The aim is to find the share of Fe replaced by Cd at which FeO (P4_2/mmc) attains a density of states near the Fermi level of 1.00 states/eV per atom, to within 0.05 states/eV per atom. Calculations with PBE in VASP provide the answer. Runs are available at 0, 25, 50, 75 and 100 % and at no other settings.

We begin at 75 % and obtain 0.33 states/eV per atom. The value lies below the target. One run alone does not reveal the direction, so we try 25 % next and obtain 0.82 states/eV per atom. From the last two runs, a linear estimate gives about 7 %. The nearest setting we can use is 0 %, which yields 1.02 states/eV per atom. With this result inside the tolerance, the search concludes.